For CsLuS2O8 (C2/m), which biaxial strain in the (100) plane gives a band gap of 5.54 eV? A result within 0.01 eV counts. We find out with PBE in VASP. Only a fixed set of settings can be run: 0, +0.5, +1 and +1.5 %.

First run: at 0 %, we get 5.59 eV. The first run sat at one end of the settings, and the value was too high. There is nowhere to go but the other way. So the next run uses +1 %, which gives 5.54 eV. At +1 %, the value is 5.54 eV. That meets the target of 5.54 eV. It took two runs.